Among 11 crystals of space group Pm-3m that contain germanium, one with a transverse speed of sound of 3.030 km/s (tolerance 0.040 km/s) is sought. The transverse speed of sound is calculated candidate by candidate using PET-OMat-S in UPET. Earlier calculations give the following volume per atom for the candidates:

| candidate | volume per atom (Å³) |
|---|---|
| Ge4SeS3 | 20.9 |
| Mg8Si3Ge | 21.6 |
| Ca3GeP | 31.4 |
| Ca3GeAs | 33.4 |
| Fe3GeC | 10.3 |
| Gd3AlGe | 31.8 |
| Sc3AlGe | 25.4 |
| Ca3GeN | 22.4 |
| Sc3GeSn | 25.3 |
| Mg8SiGe3 | 21.8 |
| La3AlGe | 37.5 |

Earlier results for crystals of space group Pm-3m that contain germanium show that those with a larger volume per atom mostly have a lower transverse speed of sound, which guides the choice of candidate.

The first candidate is Ca3GeAs, with a transverse speed of sound of 2.741 km/s. Too low, so Gd3AlGe is chosen next for its smaller volume per atom of 31.8 Å³. Its result is 3.022 km/s. That matches the target of 3.030 km/s, and the search stops after two runs.